For MgSe (rock salt) I look for the uniaxial strain along z at which the minimum direct gap comes to 2.77 eV, within 0.01 eV, using LDA calculations in the unnamed code. My calculations are limited to the following settings: -3, -2.5, -2, -1.5, -0.5, 0, +0.5, +1, +1.5, +2, +2.5 and +3 %.

I begin at 0 %, which gives 2.60 eV.

That is too low, and a single run does not tell me which way to go, so I try +0.5 % next. This gives 2.55 eV.

A straight line through the last two runs reaches the target at about -1.70 %. The nearest setting available is -1.5 %, which gives 2.68 eV.

A linear estimate based on the last two runs points to about -2.88 %. At -3 %, the nearest available setting, the result is 2.77 eV.

That is within the tolerance, so I stop here.